# Searching crystals of space group C2 for a target formation energy

Task: find which of 12 crystals of space group C2 has a formation energy of −0.3349 eV/atom within 0.0600 eV/atom, calculating the formation energy with PBEsol in GPAW for one candidate at a time.

The table gives the known mean atomic mass for every candidate.

```
candidate     mean atomic mass (u)
Zr3HfSi6Ge2                     64
SnC2O6                          27
Fe6NiPtB8                       42
Zr2SiGe3                        71
GaAg2BTe2Se2                    89
Zn4Si3GeAs8                     64
CdGe2SnO7                       44
Zn6TeSe3S2                      68
TaNb3P4                         73
SiGeSn2O8                       39
Si3Ge5Pb2                       86
Al3InHg2Te8                    116
```

The choice is guided by earlier results for crystals of space group C2: a higher mean atomic mass mostly means a higher formation energy.

The first candidate is TaNb3P4, with a formation energy of −1.0951 eV/atom.

Too low, hence Al3InHg2Te8, with mean atomic mass 116 u, which is higher. It gives −0.3215 eV/atom.

So this crystal is the one sought.